**The biaxial strain in the (100) plane required for a chosen density in Fe7Co (P2/m)**

We wish to determine the biaxial strain in the (100) plane for which Fe7Co (P2/m) has a density of 7.981 g/cm³, allowing a tolerance of 0.010 g/cm³. Each trial is a calculation with MACE-MPA-0, carried out in MACE 0.3.16. Runs may be carried out at -0.8, 0, +0.8 and +1.6 %, and at no other settings.

A first calculation at 0 % gives a value of 7.893 g/cm³.

We know from physics that stretching a crystal usually lowers its density. With the present value too low, the appropriate next setting is −0.8 %, and the calculation there gives 7.978 g/cm³.

This value is close enough to 7.981 g/cm³, and the search is complete after two runs.